The question here is at which biaxial strain in the (11-20) plane the minimum direct gap of ScGaO3 (P6_3/mmc) comes within 0.1 eV of 3.3 eV. I answered it with r2SCAN calculations in VASP. Only the settings -2.4, -1.2, 0, +1.2 and +2.4 % are open to calculation here.

My first run was at +1.2 %, and the result is 3.5 eV. Too high, but from one run alone I could not tell which way to move. A second run at -1.2 % gives 3.7 eV.

Taking the last two runs and joining them by a straight line gives about +3.6 % for the target. Running +2.4 %, the closest available, gives 3.3 eV. That result lies close enough to the target of 3.3 eV, and the search stops after three runs.